**Determination of the strain along [001] under uniaxial stress at which BaSnO3 (cubic perovskite) attains a specified mean nearest-neighbour distance**

Which strain along [001] under uniaxial stress gives BaSnO3 (cubic perovskite) a mean nearest-neighbour distance of 2.273 Å, to a tolerance of 0.001 Å? Runs with PBE in CP2K settle the question. The settings open to calculation are restricted to -1.5, -1, -0.5 and 0 %.

At 0 %, the starting point, the result is 2.286 Å.

Given that stretching a crystal usually moves its atoms apart, a value that is too high points towards −0.5 %. The run at that setting gives 2.282 Å.

Linear estimation from the last two runs suggests −1.62 %. Taking the nearest available setting, −1.5 %, one obtains 2.273 Å.

The result meets the target within the tolerance, and the search stops here, after three runs.